**Pressure as a means of setting the lattice parameter a of MgAg (CsCl type)**

Calculations with PBEsol in VASP are used to locate the pressure at which the lattice parameter a of MgAg (CsCl type) reaches 3.2285 Å to within 0.0070 Å. Runs are limited to 0, 4, 8 and 12 GPa, and no intermediate settings are available.

At 0 GPa, the starting point, the result is 3.2830 Å. Physically, pressure usually shortens the lattice parameters. As the value so far is too high, the next run was made with 4 GPa, which yields 3.2301 Å. The result is within the tolerance of the target value, so no further runs are needed.